Search over share of W replaced by Re for a chosen volume per atom in W3MoO12 (P4mm)

For W3MoO12 (P4mm), the share of W replaced by Re giving a volume per atom of 13.947 Å³ within 0.030 Å³ is sought by calculation (PBEsol, SIESTA 5.4.2). Only the following settings are open for runs: 0, 33.3, 66.7 and 100 %.

Run 1, at 100 %, gives 13.331 Å³.

The starting setting was the end of the available range, and its value was too low. The search can move in one direction only. Next: 33.3 %, giving 13.697 Å³.

Not yet far enough. Continuing in the same direction to 0 % gives 13.955 Å³.

That meets the target 13.947 Å³ within tolerance. Search stopped after three runs.

The interpolated setting for exactly 13.947 Å³ is about 1.0 %.